## Search among crystals that contain titanium for a given mean nearest-neighbour distance

Which of 8 crystals that contain titanium has a mean nearest-neighbour distance of 2.7088 Å, within 0.0200 Å? The mean nearest-neighbour distance is calculated with rev-vdW-DF2 in CP2K 2026.2, one candidate at a time.

For each candidate, the mean atomic mass is already available:

```
candidate   structure  mean atomic mass (u)
TiTaWN3            Pm                  75.8
HfTiSe2S2        P3m1                  74.7
ZrTi2C3         P-3m1                  37.2
Ti2PdPtGe2      P-4m2                  90.4
Ti2NbMoN4        P2/m                  42.6
TiTaW2           Cmm2                 149.1
HfTi3S8         P-3m1                  48.2
Ti3GeO8          Cmmm                  28.7
```

For crystals that contain titanium, earlier results link a higher mean atomic mass to a larger mean nearest-neighbour distance in most cases. The choice of the next candidate follows this trend.

1. For the first candidate, HfTi3S8, the mean nearest-neighbour distance comes out as 2.4373 Å.
2. The result is too low. A crystal with a higher mean atomic mass follows, Ti2PdPtGe2 at 90.4 u, and gives 2.5802 Å.
3. Since the value lies below the target, TiTaW2 is chosen next for its higher mean atomic mass of 149.1 u. It yields 2.7313 Å.

No untried candidate has a mean atomic mass between 90.4 u and 149.1 u, the range in which the results and the search rule place the wanted crystal. The search therefore stops without a find. Of the crystals computed, TiTaW2 came closest, at 2.7313 Å.